# GeC (P6_3/mmc): setting the band gap by number of layers

Goal: find the number of layers at which GeC (P6_3/mmc) has a band gap of 0.713 eV within 0.070 eV, using rev-vdW-DF2 calculations in VASP 6.6.1. At settings other than 1, 2, 3 and 5 layers, no runs can be done.

At 5 layers, the first run gives 0.546 eV. Starting from an extreme setting gave a value that was too low. That leaves settings on one side only, and 2 layers comes next, with a result of 1.133 eV. Between 2 layers and 5 layers the target is crossed. A run at 3 layers, in between, gives 0.761 eV. This falls within the tolerance, so the search for 0.713 eV ends with three runs.